This search asks which biaxial strain in the (110) plane gives Ge (diamond) a minimum direct gap of 0.338 eV, to within 0.005 eV. Each step is an OFR2 calculation in VASP 6.6.1. We can compute the crystal only at -1.5, -1, -0.5 and 0 %.

The first run, at 0 %, gives 0.238 eV.
The search starts at an extreme setting, and the value there is too low. That leaves only one direction to go. Setting -1 % comes next and yields 0.311 eV.
A linear estimate places the target around -1.37 %. We take the nearest setting, -1.5 %, and obtain 0.339 eV.
That is within the tolerance, so the search stops here.